## Searching point defects in crystals that contain sulfur for a target change in volume per atom

We screen 12 point defects in crystals that contain sulfur for a change in volume per atom of 3.06 %, with a tolerance of 0.20 %. Each calculation uses r2SCAN+D3(BJ) in VASP and treats a single candidate.

The following table lists the distance to the site's neighbours of every candidate from earlier calculations.

```
candidate,crystal structure,defect,mean distance to neighbours (Å)
TaWSeS3,P3m1,16.7% Sb,2.983
ZrHfSeS3,P3m1,"Te-doped, cell of 24 atoms",2.874
TiS2,CdI2 type,"Al-doped, cell of 27 atoms",2.396
HfTiSe2S2,P3m1,"Bi-doped, cell of 24 atoms",3.077
Ta2Mo2Se7S,P3m1,14.3% As,2.505
Nb2WMoS8,Pmm2,12.5% Bi,2.685
BiSBr,Pnma,"Cd-doped, cell of 24 atoms",2.770
W4SeS7,P3m1,"As-doped, cell of 36 atoms",2.532
W3MoSe4S4,Pm,"P-doped, cell of 24 atoms",2.404
Pt3TeSe4S,Cm,"I-doped, cell of 27 atoms",2.776
W2TeSe2S,P3m1,25% P,2.381
Hf2TiS6,P-3m1,12.5% In,2.591
```

In earlier results for point defects in crystals that contain sulfur, a larger distance to the site's neighbours usually accompanies a larger change in volume per atom. Candidates are chosen with this in mind. We start with Nb2WMoS8 with 12.5% Bi, which gives 2.01 %. This falls short of the target. The next candidate has a larger distance to the site's neighbours. We choose Te-doped ZrHfSeS3, with 2.874 Å, which yields 3.31 %. By a linear estimate, the target corresponds to a distance to the site's neighbours of about 2.838 Å. I-doped Pt3TeSe4S, at 2.776 Å, is the nearest remaining choice. It yields 3.08 %. The target, 3.06 %, is thus met by this crystal. In total the search took three runs.